# Matching a wanted formation energy within crystals that contain silicon

Goal: find, among 14 crystals that contain silicon, one with a formation energy of -1.740 eV/atom (±0.080 eV/atom). Each candidate is calculated in turn with LDA in VASP. Previous calculations provide the mean nearest-neighbour distance for each candidate, listed below.

```
candidate,mean nearest-neighbour distance (Å)
SiGeN2O (Cc),1.6897
W2MoSi3Ge3 (C2),2.5854
Mg2PtSi (P6_3/mmc),2.6248
HfTa3Si4 (Pmm2),2.6443
Si14GePb (P-42m),2.3676
NiPtSiGe (Pmn2_1),2.3821
SiSn (rock salt),2.7830
Co2PdSi6 (P-3m1),2.2782
Zn4SiGe3N8 (P1),1.8521
NiPd2PtSi4 (Pm),2.3602
Si3GeO8 (P3),1.6197
SiSn (wurtzite),2.5853
SiGeN2O (P2_1),1.6896
RuSi (P2_13),2.3705
```

Earlier results for crystals that contain silicon show that a larger mean nearest-neighbour distance mostly goes with a higher formation energy, which guides the choice here.

I started with Zn4SiGe3N8. Its formation energy comes out as -0.662 eV/atom.

Since the value is too high, the next candidate is SiGeN2O (P2_1), whose mean nearest-neighbour distance is smaller (1.6896 Å). Result: -1.421 eV/atom.

A straight line through the last two results puts the target at a mean nearest-neighbour distance of about 1.6213 Å. Closest among those left is Si3GeO8 (1.6197 Å), which gives -2.789 eV/atom.

The search stops here with no candidate found. Both the data so far and the guiding rule point to a mean nearest-neighbour distance between 1.6197 Å and 1.6896 Å. No untried crystal has one in that range. The closest after three runs was the value for SiGeN2O (P2_1), -1.421 eV/atom.